Searching crystals that contain selenium for a target volume per atom

Target: a volume per atom of 31.324 Å³, within 0.700 Å³. The candidates are 13 crystals that contain selenium. Their volume per atom is calculated one by one with PBEsol in VASP 6.6.1.

For all candidates, the mean atomic mass is known in advance. The values follow.

| candidate | structure | mean atomic mass (u) |
|---|---|---|
| ZnCd3Se3S | Cm | 84 |
| Sn4Se5S3 | Cm | 80 |
| Ti6SeS5 | P-6m2 | 44 |
| Zn6Te5Se | P31m | 92 |
| Sc2GaInSe6 | P-6m2 | 75 |
| Cd2SnTeSe2 | P-3m1 | 105 |
| SiSe2 | P3_121 | 62 |
| SnPb4Se5 | I-4m2 | 134 |
| V2SeS | C2/m | 53 |
| Pb6Te3Se2S | C2/m | 151 |
| MgCdSe2 | R-3m | 74 |
| Y2TeSe2 | I-4m2 | 93 |
| ZnCd3Se8 | R-3 | 86 |

Among crystals that contain selenium, a higher mean atomic mass mostly goes with a larger volume per atom. Earlier results show this. The choice of candidate follows from it.

The first candidate is ZnCd3Se3S. Its volume per atom comes out at 25.793 Å³. The result is below the target. So a crystal with a higher mean atomic mass comes next: Cd2SnTeSe2, at 105 u. It yields 25.183 Å³. The value for Cd2SnTeSe2 lies further off than before. Other things besides the mean atomic mass matter. The search proceeds. As the value lies below the target, SnPb4Se5 is selected, having a higher mean atomic mass of 134 u. It gives 31.030 Å³. The match is found. The search ends here, after three runs.